For TiSe2 (single layer), the share of Ti replaced by Zr is sought at which the lattice parameter a equals 3.87 Å, within 0.02 Å. Calculations with GFN1-xTB, carried out in tblite, provide the answer. It should be understood that results can be obtained solely at 0, 25, 50, 75 and 100 %.

Starting at 50 %, one obtains 3.64 Å. This is too low. Since a single run does not show in which direction to proceed, a second run is made at 75 %. It gives 3.66 Å. The last step went in the right direction but not far enough. The next run, at 100 %, gives 3.88 Å. The deviation from the target is within the tolerance, and the search ends here. An interpolation between the runs places the exact value of 3.87 Å at approximately 98.9 %.